We searched for the biaxial strain in the (0001) plane at which HfSeS (P3m1) had a maximum zone-centre phonon frequency without LO shift of 294.43 cm⁻¹, allowing a deviation of 0.50 cm⁻¹. All runs used PBE+D3(BJ) in VASP. We could only run calculations at 0, +0.5, +1 and +1.5 %, so we limited the search to these settings.

Our first run was at 0 %. It gave 303.83 cm⁻¹. We had started at one end of the range, and the result there was already too high. Because no setting lay further out on that side, the search could only continue in the other direction. The next run used +1 % and returned 297.59 cm⁻¹. The last two runs defined a straight line, which met the target at about +1.51 %. We chose +1.5 % as the nearest setting, and it gave 294.45 cm⁻¹. That was close enough, and the search ended here.